To find the biaxial strain in the (001) plane that brings the density of Li4GeO4 (P-1) to 3.09 g/cm³ within 0.01 g/cm³, runs with PBEsol in VASP are made at several settings. Runs could be performed at -2, -1, 0, +1 and +2 % and at no other settings.

A first calculation at +2 % gives 3.01 g/cm³. Here the value was too low, and stretching a crystal usually lowers its density. The next setting chosen on that basis was +1 %, giving 3.05 g/cm³. A straight line through the last two runs reaches the target at about 0.0 %. The nearest available setting is 0 %, which gives 3.09 g/cm³. Since this is within the tolerance of the target value, the search was complete after three runs.

In the table that follows, the runs discussed above are given in chronological order.

| strain (%) | density (g/cm³) |
|---|---|
| 2 | 3.01 |
| 1 | 3.05 |
| 0 | 3.09 |